Finding the biaxial strain in the (001) plane that gives Bi4Sb2Te9 (C2/m) the wanted volume per atom

Let's find which biaxial strain in the (001) plane brings the volume per atom of Bi4Sb2Te9 (C2/m) to 34.01 Å³, within 0.08 Å³. The calculations use PBE+D3(BJ) in VASP. The set of possible runs is limited to 0, +1.5, +3 and +4.5 %.

The first run, at +4.5 %, gives 34.21 Å³. The value so far is too high. We know that stretching a crystal usually gives it more volume, so the next setting should lie on the side that corrects this. That points to +1.5 %, which gives 33.41 Å³. We've bracketed the target between +1.5 % and +4.5 %. So we go to +3 %, between the two, and get 33.82 Å³. The search ends without a match. Settings +3 % and +4.5 % are neighbours, and the target of 34.01 Å³ lies between their results, but neither result is within the tolerance. The closer of the two is +3 %, at 33.82 Å³. Drawing a straight line between the two results, the target would be reached at about +3.7 %.